From a pool of 11 crystals of space group P3m1, one candidate at a time is calculated with PBE in GPAW 26.7.0 with local orbitals, with the goal of finding a Fermi velocity of 5.1 ×10⁵ m/s to within 0.3 ×10⁵ m/s. The table below lists the previously known mean atomic mass of each candidate.

| candidate | mean atomic mass (u) |
|---|---|
| TaNbCN | 75.0 |
| GaCuSeS | 61.1 |
| CuAg2Sn | 99.5 |
| GaBBi2 | 124.6 |
| GaAuSe2 | 106.2 |
| TaNbC | 95.3 |
| CuPd2Sn | 98.8 |
| HfMoC | 95.5 |
| MgCuSe2 | 61.4 |
| In2CuSn | 103.0 |
| PdPtSbI | 137.5 |

Previous results for crystals of space group P3m1 reveal a positive correlation: those with a higher mean atomic mass mostly exhibit a higher Fermi velocity. This informs the order of evaluation.

The initial calculation, for TaNbCN, returns a Fermi velocity of 4.5 ×10⁵ m/s. Since the result lies below the target, the next candidate should have a higher mean atomic mass. The choice is TaNbC (95.3 u), giving 3.2 ×10⁵ m/s. For TaNbC, the value departed from the target rather than approaching it, which shows that the mean atomic mass is not the sole factor. Further candidates are considered. With the value too low, a higher mean atomic mass is sought, and GaAuSe2 (106.2 u) is selected. It returns 3.6 ×10⁵ m/s. As this falls short of the target, a crystal with a higher mean atomic mass is chosen next: GaBBi2, with 124.6 u, which gives 4.1 ×10⁵ m/s. The result is below the target, so PdPtSbI, with a higher mean atomic mass of 137.5 u, is calculated next and gives 5.1 ×10⁵ m/s. The target is reproduced within the tolerance, and this crystal is accordingly selected.